### The biaxial strain in the (001) plane at which TaCrO4 (Cmmm) reaches a target mean nearest-neighbour distance

Target: a mean nearest-neighbour distance of 1.9533 Å for TaCrO4 (Cmmm), within 0.0020 Å, reached by adjusting the biaxial strain in the (001) plane. Method: PBE, in VASP 6.6.1. We can perform runs at -3, -2, -1 and 0 %, but at no other settings.

Starting at 0 %, the result is 1.9960 Å.

The value so far is too high. Since stretching a crystal usually moves its atoms apart, the next run moves to -2 %, which gives 1.9697 Å.

A straight line through the last two runs reaches the target at about -3.2 %. The nearest available setting is -3 %, which gives 1.9539 Å.

That is within the tolerance, and no further run is needed.

To close the protocol, the runs are listed below in the same order in which they were made.

| strain (%) | mean nearest-neighbour distance (Å) |
|---|---|
| 0 | 1.9960 |
| -2 | 1.9697 |
| -3 | 1.9539 |